This memo records a search for the biaxial strain in the (001) plane at which PHF2 (P2_12_12_1) has a volume per atom of 12.402 Å³, within 0.020 Å³, using PET-OMat-S+D3(BJ) in UPET. The accessible settings are limited to -2.25, -1.5, -0.75 and 0 %.

The first run, at 0 %, gives 12.876 Å³. Stretching a crystal usually gives it more volume. With the value too high, this points to -0.75 % as the next setting. Result: 12.705 Å³. A straight line through the last two runs reaches the target at about -2.08 %. The nearest available setting is -2.25 %, which gives 12.390 Å³. The target of 12.402 Å³ is met within tolerance, and the search stops here.